## Finding a crystal with a set effective hole mass among crystals of space group Pmm2

The target is an effective hole mass of 0.48 mₑ, within 0.04 mₑ. The candidates are 10 crystals of space group Pmm2. Each run uses PBEsol in the unnamed code on one candidate. The table shows the band gap for each candidate. These values were obtained in earlier calculations.

```
candidate,band gap (eV)
BeCdSeS,1.508
Sr2TaBiO6,1.762
MgCdTeS,1.084
AlGa3SbP3,0.470
TaAlPb2O6,1.500
MgZn5Te6,1.336
Al5InP6,1.269
TiSnPb2O6,2.154
TaPb2BiO6,1.357
ZrTiGePbO6,1.653
```

Within crystals of space group Pmm2, the effective hole mass is mostly larger where the band gap is larger. This rule from earlier results directs the search.

A first calculation for AlGa3SbP3 yields an effective hole mass of 0.29 mₑ. The result is too low. So the search turns to a larger band gap. The choice is Al5InP6, at 1.269 eV. Its result is 0.45 mₑ. The result for Al5InP6 is 0.45 mₑ. This meets the target.